## Finding the biaxial strain in the (001) plane that gives BaNi2AsP (I4mm) the wanted volume per atom

For BaNi2AsP (I4mm), the volume per atom should come to 18.598 Å³, within 0.009 Å³, and the task is to find the biaxial strain in the (001) plane that does this. Calculations are made with PBEsol in VASP. For reference, the settings that can be run are -0.5, 0, +0.5 and +1 %. Values in between cannot be computed directly.

First run: at 0 %, the value is 18.651 Å³. So far the result is too high. It is known that stretching a crystal usually gives it more volume. That points to −0.5 % as the next setting, and it gives 18.594 Å³. This meets the target of 18.598 Å³ within the tolerance, which ends the search. To reach exactly 18.598 Å³, the interpolation between runs suggests about −0.465 %.